**Search over biaxial strain in the (0001) plane for a target volume per atom in NbAlN2 (P-3m1)**

At which biaxial strain in the (0001) plane does NbAlN2 (P-3m1) reach a volume per atom of 10.3 Å³, to within 0.1 Å³? This is settled by MACE-MPA-0 calculations run in MACE. Of all possible settings, only -2.4, -1.2, 0, +1.2 and +2.4 % can be used in a run.

Run 1, at 0 %, comes out at 9.9 Å³. With the value too low and the fact that stretching a crystal usually gives it more volume, +1.2 % is the next setting to run. It yields 10.1 Å³.

From the last two runs, a linear estimate gives roughly +2.4 %. The closest setting that can be run is +2.4 %, and it yields 10.3 Å³. This meets the tolerance. Search finished.